This entry records the search for a crystal, among 11 crystals that contain scandium, with a band gap of 2.874 eV, within 0.100 eV. The band gap is calculated with PBEsol in GPAW 26.7.0, one candidate at a time. The crystal structures had been relaxed with PBE before these calculations were performed. The mean atomic mass of each candidate is already known and is listed below.

\begin{tabular}{lr}
\hline
candidate & mean atomic mass (u) \\
\hline
ScGeBiTe2Se2 (Pmm2) & 106 \\
ScAl5WO12 (P1) & 29 \\
Sc2SeO2 (I4/mmm) & 40 \\
YScO3 (P6\_3/mmc) & 36 \\
Sc2GaN3 (Immm) & 34 \\
ScGeSbTe4 (Cmme) & 107 \\
ScZnInC2 (P-4m2) & 50 \\
ScNbSi2O8 (I-4m2) & 27 \\
ScGaSi2O7 (C2) & 26 \\
LaLu2ScO6 (P3m1) & 63 \\
Sc2AlGaO6 (Cm) & 28 \\
\hline
\end{tabular}

In earlier results for crystals that contain scandium, those with a higher mean atomic mass have, for the most part, a smaller band gap. The selection of candidates takes this into account. The search begins with Sc2AlGaO6, for which the calculated band gap is 2.724 eV. With the value too low, ScGaSi2O7 is chosen next for its lower mean atomic mass of 26 u. The calculation returns 3.897 eV. With the value too high, ScNbSi2O8 is chosen next for its higher mean atomic mass of 27 u. The calculation returns 2.809 eV. The result is within the tolerance, and the search ends with this crystal.